For HfTi2NbO8 (Cm), we look for the biaxial strain in the (001) plane at which the density comes to 5.031 g/cm³, within 0.007 g/cm³. Each run is a calculation with SevenNet-l3i5 in SevenNet 0.13.0. Calculations are available only at the following settings: -0.75, 0, +0.75 and +1.5 %.

We start at 0 % and obtain 5.081 g/cm³. The value so far is too high. Since stretching a crystal usually lowers its density, the next setting should lie on the side this indicates, so we try +1.5 %. It gives 4.985 g/cm³. A straight line through the last two runs reaches the target at about +0.78 %. The nearest available setting is +0.75 %, which gives 5.033 g/cm³. The result lies within the tolerance, so no further runs are needed.

For reference, the runs described above are collected in the following table, in the order they were carried out.

```
strain (%),density (g/cm³)
0,5.081
1.5,4.985
0.75,5.033
```